**Screening of crystals that contain phosphorus for a target effective electron mass**

Which of 16 crystals that contain phosphorus has an effective electron mass of 1.144 mₑ, within 0.010 mₑ, is examined here with SCAN in VASP, the effective electron mass being calculated for one candidate at a time. The calculations were carried out on structures that had already been relaxed with r2SCAN. As a starting point, the band gap of each candidate, as determined in earlier calculations, is shown below.

```json
[
  {"candidate": "AlGa2In3P6 (Cm)", "band gap (eV)": 1.312},
  {"candidate": "Al2Ga5InSb2P6 (Fmm2)", "band gap (eV)": 0.872},
  {"candidate": "AlIn5As3P3 (P3m1)", "band gap (eV)": 0.646},
  {"candidate": "Ag6AsPSe8 (Pm)", "band gap (eV)": 0.443},
  {"candidate": "Al2Ga4SbAs3P2 (Cm)", "band gap (eV)": 0.687},
  {"candidate": "K4CdAsP (R3m)", "band gap (eV)": 1.034},
  {"candidate": "Al5GaSbAs3P2 (Cm)", "band gap (eV)": 1.157},
  {"candidate": "Al4As3P (Pmm2)", "band gap (eV)": 1.613},
  {"candidate": "K4BeAsP (R3m)", "band gap (eV)": 1.373},
  {"candidate": "Zn2Ge2AsP3 (C2)", "band gap (eV)": 1.292},
  {"candidate": "CrPO4 (Cmcm)", "band gap (eV)": 2.112},
  {"candidate": "Al2Ga3In2BP8 (Pm)", "band gap (eV)": 1.064},
  {"candidate": "AlIn7P8 (P-42m)", "band gap (eV)": 1.253},
  {"candidate": "In7As2P5 (C2)", "band gap (eV)": 0.615},
  {"candidate": "GaIn4AsP4 (R3m)", "band gap (eV)": 0.369},
  {"candidate": "AlIn2As2P (Imm2)", "band gap (eV)": 0.893}
]
```

Earlier results indicate that, within crystals that contain phosphorus, the effective electron mass mostly rises with the band gap: those with a larger band gap have a larger effective electron mass. The search was directed on this basis. The search is begun with Al2Ga3In2BP8, giving 0.343 mₑ. The result lies below the target. Accordingly, CrPO4, whose band gap of 2.112 eV is larger, is calculated next and gives 1.149 mₑ. The target of 1.144 mₑ is reached within the tolerance, and the search was completed after two runs with this crystal.